## Looking through crystals that contain lead for a target elastic constant C33

You wanted to know which of the 9 crystals that contain lead has an elastic constant C33 of 38.7 GPa, within 4.0 GPa. Since the elastic constant C33 has to be calculated for one candidate at a time, I ran them one after another with PET-OMat-S in UPET. Each candidate's formation energy was already available from earlier calculations, and the table below lists them.

| candidate | formation energy (eV/atom) |
|---|---|
| GePb3S4 (P4/mmm) | -0.43 |
| Si8PbC (R3m) | 0.36 |
| CoCu2PbSe4 (I-42m) | -0.20 |
| SnPbSe2 (R-3m) | -0.50 |
| CaSn2Pb (P4/mmm) | -0.36 |
| MnCo2RuPb2 (P-3m1) | 0.38 |
| TiSnPbC (P3m1) | 0.47 |
| Cs2GePbI6 (P4/mmm) | -1.03 |
| Pb4TeSeS2 (P3m1) | -0.41 |

Earlier results for crystals that contain lead show that those with a higher formation energy mostly have a higher elastic constant C33, and I used this to guide the choice.

The search began with CaSn2Pb, at 64.7 GPa. Being too high, the result pointed to a crystal with a lower formation energy. That was SnPbSe2, at -0.50 eV/atom, with a result of 63.7 GPa. To bring the value down, the next candidate needed a lower formation energy, so I took Cs2GePbI6 (-1.03 eV/atom), which gave 37.1 GPa. That makes this crystal the one being looked for, and the search stops here.